Task: find the share of O replaced by N at which the lattice parameter a of HfTiO4 (Cm) reaches 12.886 Å, within 0.008 Å. Calculations with PBE in Quantum ESPRESSO answer this. The available settings are limited to 0, 4.17, 6.25 and 12.5 %. No other values can be run.

A first calculation at 12.5 % yields 13.041 Å. The first run already used a setting at the end of the range, and its value came out too high. That leaves only the settings on one side of it, so the next run uses 6.25 %. It gives 12.965 Å. The step moved toward the target but fell short, so 0 % is next: 12.891 Å. The search ends at 0 %: 12.891 Å meets 12.886 Å, after three runs.

Below, the runs appear in the order in which they were made, with their results.

```
share replaced (%)   a (Å)
12.5                13.041
6.25                12.965
0                   12.891
```